Crystals that contain tellurium: a search on minimum direct gap

Which of 16 crystals that contain tellurium gives a minimum direct gap of 2.9 eV? We accept results within 0.1 eV. Calculations use HSE06 in VASP, one candidate at a time. Structure relaxation was done separately, with PBE. The table below gives the known mean atomic mass of each candidate.

<table>
<tr><th>candidate</th><th>mean atomic mass (u)</th></tr>
<tr><td>Mn2InCuTe4 (I-42m)</td><td>100</td></tr>
<tr><td>Be4TeO7 (F-43m)</td><td>23</td></tr>
<tr><td>CdPb4Te2Se3 (Cm)</td><td>143</td></tr>
<tr><td>LaCuTeO (P4/nmm)</td><td>87</td></tr>
<tr><td>ZnCd2Te3 (I-4m2)</td><td>112</td></tr>
<tr><td>Sc2TeO2 (I4/mmm)</td><td>50</td></tr>
<tr><td>Li3SbTe4O12 (P1)</td><td>42</td></tr>
<tr><td>AgInTe2 (P-4m2)</td><td>119</td></tr>
<tr><td>Cd4Te3Se (P-43m)</td><td>114</td></tr>
<tr><td>Cd4TeSeS2 (P3m1)</td><td>90</td></tr>
<tr><td>MoTe2O9 (P-3m1)</td><td>41</td></tr>
<tr><td>MgHgTeSe (R3m)</td><td>108</td></tr>
<tr><td>LiGaTe2 (I-42d)</td><td>83</td></tr>
<tr><td>SnPb2Te2Se (P-3m1)</td><td>145</td></tr>
<tr><td>ZnPbTe2 (P3m1)</td><td>132</td></tr>
<tr><td>Pb5Te4Se (C2/m)</td><td>163</td></tr>
</table>

In earlier results for crystals that contain tellurium, candidates whose mean atomic mass is higher mostly have a minimum direct gap that is smaller. We rely on this when choosing.

The first candidate is Sc2TeO2. Its minimum direct gap comes out as 2.5 eV.

Below target. The next choice is MoTe2O9, with a lower mean atomic mass of 41 u. Its result is 1.8 eV.

The result for MoTe2O9 does not follow the trend. The mean atomic mass is not the only thing that counts. Since the value is too low, we look for a lower mean atomic mass. Be4TeO7 has 23 u. It gives 2.9 eV.

This crystal meets the target of 2.9 eV within the tolerance. We stop here, after three runs.